Question: at which biaxial strain in the (001) plane does the strain normal to the plane of Ta6NbC7 (Immm) reach -0.741 %, within 0.080 %? Calculations with MACE-MPA-0 in MACE answer it. Runs are available only at -1, -0.5, +0.5 and +1 %.

At -0.5 %, the first run gives 0.383 %. So far the value is too high. The search moves to +0.5 % because a crystal that is stretched in a plane usually gets thinner across it. Result: -0.374 %.

A straight line through the two latest runs meets the target at about +0.98 %. At +1 %, the nearest setting, the run gives -0.737 %. That is close enough to -0.741 %. Search done after three runs.

All runs are listed below in the order in which they were made.

```
strain (%)	normal strain (%)
-0.5	0.383
0.5	-0.374
1	-0.737
```